Target: a mean nearest-neighbour distance of 2.138 Å for ZrTiN2 (R-3m), within 0.003 Å. The pressure is varied in PET-OMat-S runs with UPET. Settings are limited to 0, 5, 10 and 20 GPa.

The search starts at 10 GPa, which gives 2.166 Å. Pressure usually brings the atoms closer together. With the current value too high, the next setting is 20 GPa, which yields 2.140 Å. This meets the target of 2.138 Å within tolerance, and no further runs are needed.